# Finding the biaxial strain in the (100) plane that gives VSnS4 (P2/m) the right volume per atom

The aim here is to find the biaxial strain in the (100) plane at which the volume per atom of VSnS4 (P2/m) reaches 19.81 Å³, within 0.06 Å³. Calculations with PBE+D3(BJ) in GPAW provide the answer. Runs are available at -3, -1.5, 0, +1.5 and +3 % and at no other settings.

The search begins at 0 %, where the result is 19.49 Å³.

It is known that stretching a crystal usually gives it more volume. Since the value found so far is too low, the search shifts accordingly to +1.5 %, where the result is 19.80 Å³.

The result sits close enough to the target to count as a hit, and the search finishes after two runs.